### Biaxial strain in the (0001) plane required for a target mean nearest-neighbour distance in GaSbP6 (R3m)

At which biaxial strain in the (0001) plane does the mean nearest-neighbour distance of GaSbP6 (R3m) reach 2.3235 Å, within 0.0020 Å? This is answered with PET-OMAD-S calculations in UPET 0.3.1. The available settings are limited to -2, -1, 0, +1 and +2 %.

Run 1 at 0 % yields 2.3135 Å. Stretching a crystal usually moves its atoms apart. With the value too low, the next run uses +1 % and gives 2.3227 Å. The result lies within tolerance. Total: two runs.